The question addressed is at which share of Si replaced by V the lattice parameter c of ZrRuSi (P-62m) reaches 3.695 Å, within 0.030 Å. This is answered by PBE calculations in the unnamed code. Calculations can be carried out only at the following settings: 0, 33.3, 66.7 and 100 %.

A first run was made at 100 %, giving 4.247 Å. The first run was made at an end of the available range, and the value obtained was too high. Only settings on one side therefore remain, and 66.7 % is used next. A value of 4.005 Å is obtained. According to a straight line through the last two points, the target lies at about 24 %. A run at the nearest setting, 33.3 %, yielded 3.867 Å. The direction of the last step was correct, but it did not go far enough. At 0 %, further on, 3.709 Å was obtained. The tolerance is met, so the search is ended here.